There are 13 crystals of space group P-31m. We need one with a Debye temperature of 315.3 K within 20.0 K. Each candidate is run separately with MACE-MPA-0 in MACE. The table lists the volume per atom for each candidate, from earlier calculations.

```
candidate       volume per atom (Å³)
AlInAg2O4                      13.26
Sc2GaIn3Cu6O12                 13.45
Ti2CrMo3N6                      9.68
TiCr2Mo3N6                      9.45
LaCrTeO6                       14.46
Ni2Rh7                         13.63
BaNb2O6                        16.35
PbAs2O6                        13.33
MgNi5Te6                       19.90
LiAlPb2O6                      11.86
Al5InAg6O12                    12.08
AlIn5Ag6O12                    14.73
Co7Ni2                         10.93
```

The choice follows a trend seen in earlier results. For crystals of space group P-31m, those with a larger volume per atom mostly have a lower Debye temperature. Run 1 is Sc2GaIn3Cu6O12. The Debye temperature comes out at 379.8 K. The result is above target. We move to a larger volume per atom and pick LaCrTeO6 (14.46 Å³). Result: 302.6 K. This crystal fits the target 315.3 K. The search ends here, after two runs.